## Search for the strain along [11-20] under uniaxial stress that gives TaPbSe2 (P-6m2) the wanted mean nearest-neighbour distance

Using VASP with LDA, a series of runs for TaPbSe2 (P-6m2) was made to locate the strain along [11-20] under uniaxial stress that gives a mean nearest-neighbour distance of 2.6628 Å to within 0.0007 Å. At -3, -2, -1 and 0 %, and at no other setting, runs could be performed.

The search begins at 0 %, where the result is 2.6722 Å. It is known that stretching a crystal usually moves its atoms apart. With the current value too high, -2 % is chosen next and yields 2.6650 Å. The linear estimate based on the last two runs is about -2.6 %. Running at the nearest available setting, -3 %, yields 2.6614 Å. Although 2.6628 Å falls between the results for the neighbouring settings -3 % and -2 %, neither comes within the tolerance. Of the two, -3 % is closer, giving 2.6614 Å. Interpolating linearly between them places the target at about -2.6 %.

All runs described above are listed below in the order in which they were made.

| strain (%) | mean nearest-neighbour distance (Å) |
|---|---|
| 0 | 2.6722 |
| -2 | 2.6650 |
| -3 | 2.6614 |